## Matching a set shear modulus: survey of crystals of space group P4/nmm

This memo sets out a search among 9 crystals of space group P4/nmm for a shear modulus of 96 GPa within 3 GPa, calculating one candidate at a time with SevenNet-0 in SevenNet. The table below lists the formation energy of every candidate, as obtained in earlier calculations.

| candidate | formation energy (eV/atom) |
|---|---|
| YScN2 | −1.797 |
| TaAsO5 | −2.041 |
| Mn2Al2SiGe | −0.302 |
| MgHgBi | −0.109 |
| PrAl2Ag2 | −0.355 |
| CoNiPt | 0.041 |
| BaSrHfTiO6 | −3.266 |
| CoPdGe | −0.416 |
| ThCo2Ge2 | −0.646 |

Among crystals of space group P4/nmm, a higher formation energy has generally gone with a lower shear modulus in earlier results, and the search is steered accordingly. Starting with MgHgBi, the shear modulus comes out at 5 GPa. The value falls short of the target. We therefore moved to BaSrHfTiO6, whose formation energy is lower at −3.266 eV/atom, and obtained 98 GPa. That is within tolerance. BaSrHfTiO6 gives 98 GPa against a target of 96 GPa, found in two runs.